### Matching a wanted minimum direct gap among crystals that contain oxygen

Using LDA in CP2K 2026.2, we calculate the minimum direct gap of 9 crystals that contain oxygen one by one until one reaches 4.550 eV within 0.100 eV. Earlier calculations give the following mean nearest-neighbour distance for the candidates:

| candidate | structure | mean nearest-neighbour distance (Å) |
|---|---|---|
| ZnGe2O3 | C2/m | 1.980 |
| CdAl2O4 | spinel | 1.949 |
| BiBrO | P4/nmm | 2.601 |
| MgSnO2 | I4mm | 2.051 |
| Bi4NClO4 | C2/m | 2.302 |
| MgH2O2 | P-3m1 | 1.200 |
| CaSO4 | Cmcm | 1.622 |
| LaYSc2O6 | Cm | 2.080 |
| Y2O3 | P2_1/m | 2.221 |

Among crystals that contain oxygen, a larger mean nearest-neighbour distance has mostly gone with a smaller minimum direct gap in earlier results, and the choice follows this. Starting with Bi4NClO4, we obtain a minimum direct gap of 0.450 eV. Too low. We move to a smaller mean nearest-neighbour distance and take MgH2O2 (1.200 Å), which gives 4.510 eV. This is the crystal that was looked for, and the search ends.